**Solution: choosing the share of P replaced by As that gives GaIn3P4 (Amm2) its wanted estimated Vickers hardness**

Using PBEsol in the unnamed plane-wave code, runs at several settings of share of P replaced by As are made until the estimated Vickers hardness of GaIn3P4 (Amm2) lies within 0.06 GPa of 4.61 GPa. Only the following settings are available: 0, 25, 50, 75 and 100 %.

A first calculation at 0 % yields 5.38 GPa. Result of the first run: too high, at an extreme setting. That leaves the settings on one side only. Next: 50 %, which gives 4.78 GPa. A straight line through the last two runs reaches the target at about 64 %. The nearest available setting is 75 %, which gives 4.48 GPa. Conclusion: no setting meets the target. 50 % and 75 % are neighbours, and the target of 4.61 GPa falls between their results without either coming within the tolerance. Closest is 75 % at 4.48 GPa, and linear interpolation puts the target near 64 %.